# Finding the biaxial strain in the (111) plane at which NaBr (rock salt) attains a chosen band gap

Using r2SCAN in VASP, I searched for the biaxial strain in the (111) plane at which the calculated band gap of NaBr (rock salt) equals 4.97 eV to within 0.02 eV. Calculations can be carried out only at the following settings: 0, +1, +2 and +3 %.

I started the search at 0 %, which gave 5.03 eV. Starting from an extreme setting gave a value that was too high. With every remaining setting on one side, +2 % was tried next, and the result was 4.85 eV. A straight line through the last two runs reaches the target at about +0.7 %. The nearest available setting is +1 %, which gave 4.94 eV. No available setting reached the target. The neighbouring settings 0 % and +1 % gave results on either side of 4.97 eV, but neither fell within the tolerance. The closer of the two was +1 %, with 4.94 eV, and a linear interpolation between them places the target at about +0.7 %.